I look for the biaxial strain in the (0001) plane that gives WN (wurtzite) a Fermi velocity of 3.987 ×10⁵ m/s, within 0.020 ×10⁵ m/s. Method: PBE, run in GPAW. I can only run the calculation at -3.6, -2.4, -1.2 and 0 %.

I begin with -2.4 % and get 4.146 ×10⁵ m/s. Too high, direction unknown. I try -1.2 % and get 3.984 ×10⁵ m/s.

That is within the tolerance, so I stop here. An interpolation between runs puts 3.987 ×10⁵ m/s at about -1.22 %.